The aim was to find the strain along a shortest lattice vector under uniaxial stress at which the film height of ZrSnTe2Se2 (single layer) reached 3.464 Å, within 0.005 Å. This was answered with CHGNet 0.3.0 calculations in the chgnet package. The set of settings was fixed in advance at 0, +1.2, +2.4 and +4.8 %, so runs could be made at these values only.

At +1.2 %, the first run gave 3.534 Å. Too high so far. One run alone could not show the direction, and a second was made at +2.4 %, with 3.511 Å. The last two runs, joined by a straight line, met the target near +4.9 %. The next run used +4.8 %, as near as was available, and gave 3.461 Å. With this the target was reached within the tolerance. The search took three runs in total.